For VPb2BiO6 (P4/mmm), the task is to tune the pressure until the maximum atomic spin moment is 0.953 μB, within 0.008 μB. Each setting is calculated with PBEsol in VASP 6.6.1. Only the settings 0, 3, 6 and 12 GPa are available for runs.

At 0 GPa, the starting point, the result is 0.925 μB. The first run already used the setting at the end of the range, and its value came out too low. Only settings on one side remain, so the next run used 6 GPa, which gave 0.988 μB. Taking a straight line through the last two runs, we expect the target near 2.7 GPa. The run at 3 GPa, the nearest setting available, gives 0.953 μB. This result is inside the tolerance, so the search is complete.